This section looks for a formation energy of −1.406 eV/atom among 9 crystals of space group Pmm2, with a tolerance of 0.100 eV/atom. Calculations use PBE in CP2K and are done one by one.

Known values of the mean atomic mass for all candidates:

| candidate | mean atomic mass (u) |
|---|---|
| Si5Ge2Pb5 | 110 |
| Ba2HfTiO6 | 60 |
| TiTaSi2 | 71 |
| YScAlInN4 | 41 |
| YTaPb2O6 | 78 |
| Ti2SnPb3O9 | 65 |
| Zr3HfS8 | 59 |
| Ba3HfTi2O9 | 55 |
| Nb3Ge4Sn | 86 |

In earlier results for crystals of space group Pmm2, mean atomic mass and formation energy mostly rise together. We pick candidates with this in mind.

We start with Ba3HfTi2O9, which gives −3.207 eV/atom. The result falls short of the target. We move to Nb3Ge4Sn, with a higher mean atomic mass of 86 u, and get 0.290 eV/atom. A linear estimate from the last two results gives a mean atomic mass of about 71 u. The closest remaining candidate is TiTaSi2 (71 u), which gives −0.373 eV/atom. This is too high. A crystal with a lower mean atomic mass is next: Zr3HfS8, with 59 u. It gives −1.403 eV/atom. That is within the tolerance, so this crystal is the one sought. The search took four runs.